Which biaxial strain in its plane gives ZrPtSe3S (single layer) a film height of 3.271 Å? A deviation of up to 0.005 Å is accepted. The film height is calculated with PET-OMAD-S in UPET. The choice of setting is limited to -1.5, -0.75, 0, +0.75 and +1.5 %.

At -1.5 %, the result is 3.379 Å. The result is too high, and the first run sat at the edge of the range. So only one direction is left. Running 0 % gives 3.327 Å. Assuming a straight line through the last two runs, the target falls at about +1.62 %. The nearest setting, +1.5 %, gives 3.272 Å. The target is 3.271 Å, and this result lies within the tolerance. We stop here.